We want the in-plane stress of CoNiCuPt (Pmmm) to come to −1.353 GPa, give or take 0.200 GPa, by changing the biaxial strain in the (100) plane. Each run is a calculation with EAM in LAMMPS. Only the following settings are available for runs: -1.5, -0.75, +0.75 and +1.5 %.

The first run, at −1.5 %, gives −2.736 GPa. Our current result is too low. We know that more stretching needs more tensile stress, and this tells us to move to +0.75 %. There the value is 1.097 GPa.

The linear estimate from the last two runs is about −0.69 %. The nearest setting we can use is −0.75 %, and it yields −1.271 GPa. Since this is within the tolerance, the search is finished after three runs.